**Finding a crystal with a target band gap among crystals that contain niobium**

We want to find, among 8 crystals that contain niobium, one with a band gap of 0.7 eV (within 0.1 eV). Each candidate is calculated in turn using PBE in GPAW. For the structures themselves, a relaxation with PBEsol was done first, and these calculations start from it.

Each candidate's mean atomic mass is known beforehand and shown below.

```
candidate            mean atomic mass (u)
NbInGe2O6 (P4/mmm)                   44.9
Nb2NiPtSi2 (P2_1/m)                  82.6
TaNb2CN2 (P3m1)                      67.8
Nb2B2SO7 (Cm)                        29.3
Na2NbNO6 (R32)                       24.9
TaNb2BiO10 (P-4)                     52.6
Nb3WC2 (Cm)                          81.1
TaNbP2 (Pc)                          84.0
```

For crystals that contain niobium, earlier results show that those with a higher mean atomic mass mostly have a smaller band gap. That helps decide which candidate to try next.

Starting with Nb2NiPtSi2, the calculated band gap is 0.0 eV.

Too low, so the next choice is TaNb2BiO10, whose mean atomic mass is lower at 52.6 u. The result is 0.6 eV.

This crystal matches the target within tolerance, which ends the search.